Finding the biaxial strain in the (001) plane that gives SiO2 (I-42d) the wanted minimum direct gap

I need the biaxial strain in the (001) plane at which SiO2 (I-42d) has a minimum direct gap of 5.51 eV, with a tolerance of 0.01 eV. To find it I ran LDA calculations in Quantum ESPRESSO at several settings. All structures used here had already been relaxed with PBEsol. Runs are available only at -1, 0, +1 and +2 %.

At +1 % the result is 5.56 eV. The result lies above the target. To see which way the value moves, I made a second run at +2 %. It comes out at 5.51 eV. That meets the target within tolerance. I ended the search after two runs.